# Biaxial strain in the (0001) plane as a means to set the volume per atom of CdZnS2 (P3m1)

We determine, with WC in GPAW, the biaxial strain in the (0001) plane at which CdZnS2 (P3m1) attains a volume per atom of 21.66 Å³ to within 0.05 Å³. Calculations are available only at -1, 0, +1 and +2 %.

We begin at 0 % and obtain 21.82 Å³.

The value is too high. Since stretching a crystal usually gives it more volume, the next setting is -1 %, which gives 21.55 Å³. The search ends without a match. The target of 21.66 Å³ falls between the results for -1 % and 0 %, adjacent settings, yet neither is within tolerance. The nearest is -1 % (21.55 Å³). Interpolating linearly, the target would be reached at about -0.6 %.